Using PBE in VASP, the formation energy is calculated for one candidate after another, in order to find which of 12 crystals that contain zirconium reaches -3.07 eV/atom within 0.10 eV/atom.

For each candidate, the already known mean atomic mass is listed below.

| candidate | structure | mean atomic mass (u) |
|---|---|---|
| Ce2ZrZnO6 | Fm-3m | 53.28 |
| ZrNb5 | P2/m | 92.63 |
| ZrHfGe2 | Immm | 103.74 |
| Zr2Nb4C3 | P-3m1 | 65.57 |
| ZrHfTaO6 | P-3m1 | 60.74 |
| ZrHfO4 | I-4m2 | 55.62 |
| Zr6Co6Ni17 | Fm-3m | 65.47 |
| ZrHf2NbO8 | P2 | 55.76 |
| ZrFeAs | Pnma | 74.00 |
| Zr3TiNb2N6 | Pm | 49.28 |
| BaZrSi3O9 | P-6c2 | 32.63 |
| Sr2ZrSnO6 | P4/mbm | 48.12 |

Among crystals that contain zirconium, a higher mean atomic mass has in earlier results mostly gone with a higher formation energy, and the search is guided accordingly.

For Zr3TiNb2N6, the first candidate, the calculation gives -1.50 eV/atom.

To lower the result, the search moves to a lower mean atomic mass: BaZrSi3O9, with 32.63 u, gives -3.05 eV/atom.

The result matches the target of -3.07 eV/atom within the tolerance, so this crystal is the one looked for, found after two runs.